Calculations (LDA, VASP) are used to find at which biaxial strain in the (11-20) plane the strain normal to the plane of NiSe (NiAs type) equals 1.12 %, to within 0.20 %. The available settings are limited to -2, -1, +1 and +2 %.

At -2 %, 2.45 % is obtained.

The value so far is too high. Since a crystal that is stretched in a plane usually gets thinner across it, the next setting was taken on the side this indicates: +1 %, which gave -1.19 %.

The linear estimate is about -0.9 %. Nearest setting: -1 %. Result: 1.22 %.

The result lies within the tolerance of the target, so the search was ended after three runs.

A record of all runs, in chronological order, is given below.

\begin{tabular}{lr}
\hline
strain (\%) & normal strain (\%) \\
\hline
-2 & 2.45 \\
1 & -1.19 \\
-1 & 1.22 \\
\hline
\end{tabular}